Using UPET at the PET-OMat-S level, we search for the biaxial strain in its plane that brings the mean nearest-neighbour distance of NbSn2Se5S (single layer) to 2.6129 Å within 0.0007 Å. Runs are available at -2, -1, 0, +1 and +2 % and at no intermediate values.

The first run, at 0 %, gives 2.6156 Å. Physical reasoning sets the next step: stretching a crystal usually moves its atoms apart. As the value is too high, the search continues at -2 % and obtains 2.6102 Å. Linear estimation from the last two points suggests about -1.0 %, so -1 % is run next, yielding 2.6127 Å. This lies within the tolerance of the target, so the search ends after three runs.